A target band gap among crystals that contain sodium

This search runs through 15 crystals that contain sodium one by one. It stops at a band gap of 2.97 eV, within 0.20 eV. All calculations use LDA in Quantum ESPRESSO. Structure relaxation used a different method: PBEsol.

Each candidate's mean atomic mass is listed below. No calculation is needed for it.

| candidate | mean atomic mass (u) |
|---|---|
| NaCO2 (P2_1/c) | 16.7 |
| NaSrSb (P-62m) | 77.5 |
| NaSbTeSe (R3m) | 87.8 |
| NaGaTe2 (I4/mcm) | 87.0 |
| NaHS (P2_1/m) | 18.7 |
| NaLiB2F8 (Amm2) | 17.0 |
| NaBiTeSe (P3m1) | 109.6 |
| Na6AsPSe4S4 (P1) | 43.0 |
| NaYGe2O6 (P4/mmm) | 35.3 |
| Cs2NaLaCl6 (Fm-3m) | 64.0 |
| NaBi2 (cubic Laves) | 147.0 |
| Na2MgS2 (P-4m2) | 26.9 |
| NaInO (P4/mmm) | 51.3 |
| NaLiSi4N6 (Cm) | 18.9 |
| Na2SrV4O12 (P4/nbm) | 27.9 |

For crystals that contain sodium, mean atomic mass and band gap tend to move in opposite directions. Earlier results show a higher mean atomic mass mostly paired with a smaller band gap. This steers the choice.

The opening candidate, NaGaTe2, yields 0.00 eV. Too low. NaYGe2O6, with a lower mean atomic mass of 35.3 u, comes next. It yields 1.02 eV. The value lies below the target. A candidate with a lower mean atomic mass is needed. NaCO2, at 16.7 u, gives 3.27 eV. A straight line through the last two results points to a mean atomic mass of roughly 19.2 u. Among those left, NaLiSi4N6 is nearest with 18.9 u. Its result is 4.55 eV. Against expectation, NaLiSi4N6 moved the result away from the target. The mean atomic mass does not explain everything. A candidate with a higher mean atomic mass should bring the value down. The next one is Na2SrV4O12, whose mean atomic mass is 27.9 u, and it gives 2.93 eV. This crystal meets the target of 2.97 eV. The search stops.